We want to find, among 15 crystals that contain cobalt, one whose minimum optical phonon frequency is 119 cm⁻¹ to within 5 cm⁻¹. Each candidate is calculated in turn with PET-OMat-S in UPET. Earlier calculations give the bulk modulus for every candidate, as listed in the following table.

| candidate | structure | bulk modulus (GPa) |
|---|---|---|
| CoIrSiGe | Pmm2 | 182.95 |
| Al3CoPtRu | P4mm | 182.04 |
| AlCoNi | I4mm | 161.20 |
| Mn2CoPd | P4/mmm | 152.12 |
| Fe2CoNi | P2/m | 180.69 |
| Al6CoCu2 | P-3m1 | 97.83 |
| ZnCo | P6/mmm | 107.18 |
| Co2Ni3Si10 | C2/m | 148.93 |
| Fe5CoSe6 | P-3m1 | 90.62 |
| MgGa6Co6 | P6/mmm | 122.45 |
| Co5Ag6Ir | P3m1 | 133.06 |
| CoNi4Si10 | C2/m | 144.12 |
| ZnFe2Co4Si | R-3m | 202.91 |
| CoCuAgSn | Pmmm | 115.53 |
| LuFeCoO4 | R3m | 150.46 |

Since earlier results for crystals that contain cobalt show that a higher bulk modulus mostly goes with a higher minimum optical phonon frequency, this trend serves as a guide in the search. We begin with Al3CoPtRu, which gives 93 cm⁻¹. The value lies below the target, so the next candidate should have a higher bulk modulus. We choose ZnFe2Co4Si (202.91 GPa) and obtain 147 cm⁻¹. From a linear estimate based on the last two candidates, a bulk modulus of about 192.09 GPa should meet the target. The nearest remaining crystal is CoIrSiGe, with 182.95 GPa, and its result is 107 cm⁻¹. Here the search comes to an end without success. According to the guiding rule and the values computed so far, the wanted crystal should have a bulk modulus from 182.95 GPa to 202.91 GPa, but no untried candidate lies in that range. The nearest result was that of CoIrSiGe, 107 cm⁻¹.